The biaxial strain in the (11-20) plane at which the volume per atom of ZnSiN2 (R3m) reaches 10.9 Å³, within 0.1 Å³, is sought by calculations with PBEsol in VASP 6.6.1. No settings other than 0, +1.5, +3 and +4.5 % were considered in the runs.

Starting at 0 %, a value of 10.5 Å³ is obtained.

It is known that stretching a crystal usually gives it more volume. As the current value is too low, +1.5 % is run next and gives 10.7 Å³.

A straight line through the last two runs reaches the target at about +3.0 %. The nearest available setting, +3 %, gives 10.9 Å³.

With this, the tolerance is satisfied. In total, three runs were made.